The task is to find the strain along [001] under uniaxial stress that brings the minimum direct gap of Zn2TeSe (P-4m2) to 0.895 eV. A deviation of up to 0.005 eV is accepted. We use PBEsol in VASP. The calculations can be done at 0, +1, +2 and +3 % only.

The first run, at 0 %, gives 0.910 eV. The search started from an extreme setting. That run gave a value that was too high. All remaining settings therefore lie on one side. The next choice was +1 %, which gave 0.886 eV. The search stops here with no match. The results for 0 % and +1 % enclose the target of 0.895 eV, but neither is close enough. Of the two, +1 % is closer, with 0.886 eV. A linear estimate puts the target at about +0.6 %.